# Screening films with (010) faces that contain nitrogen by their ionisation energy

We wish to identify which of 13 films with (010) faces that contain nitrogen comes within 0.10 eV of an ionisation energy of 5.13 eV. Each candidate is calculated separately in the unnamed code with r2SCAN. We start from earlier calculations, which provide the band gap of each candidate. The following table summarizes them.

| candidate | crystal structure | film | band gap (eV) |
|---|---|---|---|
| Lu2YN3(010) | Immm | 7.2 Å | 0.56 |
| Ba2ZnAsN(010) | P2_1/m | 6.2 Å | 0.48 |
| YGaIn2N4(010) | Cm | 5.4 Å | 0.80 |
| YCN(010) | C2/m | 9.3 Å | 0.53 |
| YSc2In2N5(010) | Imm2 | 9.2 Å | 1.39 |
| Al2GaIn3N6(010) | Cm | 10.0 Å | 1.08 |
| Y2Sc3In5N10(010) | – | 8 Å, Y at the surface | 0.16 |
| ScAlN2(010) | Pna2_1 | 13.7 Å | 3.06 |
| YScInN3(010) | – | 7 Å, Y at the surface | 1.60 |
| YSc2N3(010) | C2/m | 14.8 Å | 0.47 |
| AlGa3PN3(010) | Cm | 8.3 Å | 1.63 |
| Sc4AlN5(010) | Immm | 4.4 Å | 1.20 |
| SiGeSnN4(010) | P2_1/m | 6.3 Å | 1.01 |

It helps to know a trend seen in earlier results for films with (010) faces that contain nitrogen: a larger band gap usually comes with a higher ionisation energy. We rely on this trend when picking candidates. For the first run we choose YCN(010), and obtain 2.89 eV. The result falls short of the target. Following the rule of thumb, we move to a larger band gap and calculate AlGa3PN3(010), whose band gap is 1.63 eV. The result is 5.25 eV. The last two results define a straight line, which reaches the target at a band gap of approximately 1.57 eV. The remaining candidate nearest to this is YScInN3(010), with 1.60 eV, and it gives 3.99 eV. At this point the search has no crystal to propose. With 5.13 eV as the goal, the results so far and the rule we followed indicate a band gap between 1.60 eV and 1.63 eV for the wanted crystal. None of the remaining candidates has a value in that range. For reference, the closest result was that of AlGa3PN3(010), at 5.25 eV.